Which of 15 crystals of space group C222 that contain silicon has a transverse speed of sound of 2.5 km/s, within 0.1 km/s? The search answers this by calculating one candidate at a time with PET-MAD-S 1.6 in UPET. Previous calculations provide the volume per atom of all candidates. The table below lists them.

| candidate | volume per atom (Å³) |
|---|---|
| Ta2MoSi6 | 13.87 |
| Ti2NbVSi8 | 13.66 |
| Ca2Au3PdSi4 | 18.48 |
| Ca2AuPd3Si4 | 17.69 |
| Ti2TaVSi8 | 13.59 |
| HfTa2Si6 | 14.79 |
| TiTa2Si6 | 14.10 |
| Ti2VWSi8 | 13.30 |
| HfTi2VSi8 | 14.04 |
| SiGeSn2 | 22.60 |
| TiNb2Si6 | 14.28 |
| Si4GeSn | 22.82 |
| W2MoSi6 | 13.27 |
| TiV2Si6 | 12.83 |
| HfTi2VSi4Ge4 | 14.97 |

The choice of candidates is guided by earlier results. For crystals of space group C222 that contain silicon, those with a larger volume per atom mostly have a lower transverse speed of sound. A first calculation for Ti2NbVSi8 yields a transverse speed of sound of 5.2 km/s. The value is above the target. The next candidate should have a larger volume per atom. SiGeSn2 has 22.60 Å³, and it gives 1.6 km/s. The target is higher than this. A smaller volume per atom is needed. Ca2Au3PdSi4, with 18.48 Å³, yields 2.2 km/s. The result is too low. So the search turns to a smaller volume per atom. The choice is HfTi2VSi4Ge4, at 14.97 Å³. Its result is 3.8 km/s. The straight line through the last two results points to a volume per atom of about 17.82 Å³. The next candidate is Ca2AuPd3Si4, at 17.69 Å³. Its value is 2.5 km/s. This value is close enough to the target. No further crystal is checked.